Which biaxial strain in the (0001) plane gives SrSb2O6 (P-31m) a mean nearest-neighbour distance of 2.0966 Å? We accept any result within 0.0020 Å. To find out, we run PBE calculations in VASP. Only the following settings can be chosen for a run: -1.5, 0, +1.5 and +3 %.

We begin at 0 %. The first run gives 2.0842 Å. The current value is too low. Here the physics helps, since stretching a crystal usually moves its atoms apart. The next setting is therefore +1.5 %. It gives 2.0968 Å. This result is within the tolerance. No more runs are needed.